### Finding a crystal with the right change in volume per atom among cadmium-doped crystals

The task is to pick, from 12 cadmium-doped crystals, the one whose change in volume per atom is -4.722 % within 0.300 %. We work through the candidates one by one, using PBE in VASP 6.6.1.

Before we start, it helps to look at the distance to the site's neighbours of each candidate, which is known from earlier calculations.

\begin{tabular}{lrrr}
\hline
candidate & crystal structure & defect & mean distance to neighbours (Å) \\
\hline
Zn4Te2SeS & P3m1 & Cd-doped, cell of 32 atoms & 2.696 \\
AlFeBi2O6 & R3 & Cd-doped, cell of 30 atoms & 2.394 \\
GaAlN2 & P3m1 & Cd-doped, cell of 32 atoms & 2.180 \\
ScGaCu2O4 & P-3m1 & Cd-doped, cell of 32 atoms & 2.260 \\
AlNi & R-3m & Cd-doped, cell of 32 atoms & 2.703 \\
In2AsP & Cm & Cd-doped, cell of 24 atoms & 2.615 \\
Sc5In3N8 & Cm & Cd-doped, cell of 32 atoms & 2.400 \\
LaSc2AlO6 & R3 & Cd-doped, cell of 40 atoms & 2.349 \\
Ga2In3As2P3 & R3m & Cd-doped, cell of 30 atoms & 2.579 \\
TlPt2S3 & P-3m1 & Cd-doped, cell of 36 atoms & 2.971 \\
AlGa3O6 & R3 & Cd-doped, cell of 40 atoms & 2.217 \\
AlInSbP & P3m1 & Cd-doped, cell of 36 atoms & 2.700 \\
\hline
\end{tabular}

Earlier results tell us something helpful about cadmium-doped crystals: those with a larger distance to the site's neighbours mostly have a smaller change in volume per atom. We let this guide the search.

Starting with Cd-doped Zn4Te2SeS, we get a change in volume per atom of 1.530 %. Too high. The next candidate should have a larger distance to the site's neighbours, so we take Cd-doped TlPt2S3, at 2.971 Å, and get -4.810 %. We are now close enough to the target of -4.722 %, and this crystal is the one we wanted.